# Finding the biaxial strain in the (0001) plane that gives Si3Ge3N8 (R3) the wanted in-plane stress

At which biaxial strain in the (0001) plane does the in-plane stress of Si3Ge3N8 (R3) reach −2.334 GPa, within 0.500 GPa? We answer this with calculations using MACE-MPA-0 in MACE. The available settings are -1, -0.5, +0.5 and +1 %, and runs can only be done at these values.

The first run, at +1 %, gives 4.599 GPa.

The value so far is too high. Since more stretching needs more tensile stress, the next run uses +0.5 %, and it gives 2.358 GPa.

The linear estimate from the last two runs is about −0.55 %. The closest setting we can use is −0.5 %, which gives −2.379 GPa.

That is close enough to the target of −2.334 GPa, so the search stops here after three runs.

The table below lists every run described above, in the order in which it was made.

\begin{tabular}{lr}
\hline
strain (\%) & in-plane stress (GPa) \\
\hline
1 & 4.599 \\
0.5 & 2.358 \\
-0.5 & -2.379 \\
\hline
\end{tabular}